# Screening of films with (100) faces that contain antimony for a target ionisation energy

The aim of this search is to identify, among 9 films with (100) faces that contain antimony, one whose ionisation energy equals 4.749 eV to within 0.020 eV. Each candidate was calculated individually with VASP at the r2SCAN level. Earlier calculations provide the band gap for every candidate. These values are collected in the following table.

| candidate | crystal structure | film | band gap (eV) |
|---|---|---|---|
| Al2InSb3(100) | I-4m2 | 11.1 Å | 0.80 |
| In5Sb2As3(100) | I-4m2 | 4.4 Å | 1.19 |
| Ga6Sb2AsP3(100) | C2 | 12.3 Å | 1.10 |
| BaSrCa2Sb2O(100) | I4mm | 4.8 Å | 0.96 |
| GaIn4Sb5(100) | I-4m2 | 9.3 Å | 0.75 |
| AlGa4Sb5(100) | Imm2 | 4.4 Å | 1.28 |
| AlGa2Sb3(100) | I-4m2 | 4.4 Å | 1.26 |
| Ga3In2SbAs4(100) | I-4m2 | 8.4 Å | 0.83 |
| In3Sb2As(100) | I-4m2 | 4.5 Å | 1.12 |

Previous results for films with (100) faces that contain antimony show a general tendency for the ionisation energy to be higher when the band gap is larger, and candidates were chosen with this in mind.

The first calculation, for Al2InSb3(100), yields an ionisation energy of 4.926 eV. Since the result is too high, a candidate with a smaller band gap was selected, namely GaIn4Sb5(100) (0.75 eV), which gives 4.742 eV. This crystal meets the requirement, and no further candidates were examined.